This section reports on a search for the biaxial strain in the (100) plane at which BaTiO3 (P4mm) attains a volume per atom of 12.81 Å³, with a tolerance of 0.02 Å³. All runs use r2SCAN in the unnamed code. It should be noted that results can be obtained only at -1, -0.5, 0, +0.5 and +1 %.

The initial run was made at 0 % and produced 12.97 Å³. Because stretching a crystal usually gives it more volume, a value that is too high indicates which side of the range to pursue. The run at -0.5 % was chosen on that basis and yields 12.90 Å³. A linear estimate from the last two results places the target at about -1.14 %. The run was made at -1 %, the closest setting available, and yielded 12.81 Å³. The result is within the tolerance, so no further runs are required.